The study searches 11 crystals of space group R3m that contain bromine for one with a lattice parameter a of 4.227 Å, within 0.040 Å. We compute the lattice parameter a for one candidate after another, using rev-vdW-DF2 in VASP 6.6.1. For every candidate, we know the mean atomic mass in advance, as the table shows.

```
candidate  mean atomic mass (u)
AlCuBrN                    46.1
PdBrCl                     73.9
NaAlBrN                    36.0
Ga2BiBr                   107.1
PbIBr                     138.0
ZnCdPBr                    72.2
ZnNiPBr                    58.7
SrSnI2Br2                 103.3
GeSnI2Br2                 100.8
Ga2PBr                     62.6
PdIBr                     104.4
```

The choice follows a trend in earlier results for crystals of space group R3m that contain bromine: a higher mean atomic mass usually comes with a larger lattice parameter a.

We begin with Ga2BiBr, which gives 4.468 Å.

The result exceeds the target. We therefore pick PdBrCl, whose mean atomic mass is lower at 73.9 u, and obtain 3.722 Å.

A linear estimate from the last two results suggests a mean atomic mass of about 96.4 u. Among those left, GeSnI2Br2 is nearest, at 100.8 u. Its result is 4.253 Å.

This crystal is the one the search looks for, so it ends here.